To determine the shear strain between [010] and [001] that gives Al6SbAs2P3 (C2) a band gap of 0.73 eV (within 0.01 eV), I performed calculations with PBEsol in VASP 6.6.1. Calculations are available only at the following settings: 0, +1.2, +2.4 and +3.6 %.

The run at +2.4 %, with which I began, gives 0.77 eV.

This is too high. Since one run does not tell me in which direction to move, I made a second run at 0 %, which gives 0.85 eV.

Drawing a straight line through the two most recent points, I expect the target at about +3.6 %. The nearest setting I can use is +3.6 %, giving 0.71 eV.

Since the results for +2.4 % and +3.6 % enclose the target of 0.73 eV and no setting lies between these two, the search cannot go further, although neither result is within the tolerance. A linear estimate puts the target at about +3.2 %. The best available setting is +3.6 %, with 0.71 eV.

All of the runs discussed so far appear in the table that follows, in the order in which I performed them.

```
strain (%),band gap (eV)
2.4,0.77
0,0.85
3.6,0.71
```